The question was at which share of Rb replaced by Ag the transverse speed of sound of RbBr (rock salt) came to 1.42 km/s, within 0.01 km/s. This was answered by PBEsol calculations in VASP. Only the settings 0, 25, 75 and 100 % were available for runs.

Run 1 was made at 75 % and gave 1.33 km/s. Since the value was too low and one run gave no direction, the next run was placed at 100 %. Result: 1.24 km/s. Since the last step had gone the wrong way, a run on the other side, at 25 %, was made next. It gave 1.39 km/s. From a straight line through the last two points, the target lay at about 10 %. At 0 %, the nearest available setting, the result was 1.42 km/s. This result was close enough to the target of 1.42 km/s, within the tolerance, and the search was finished.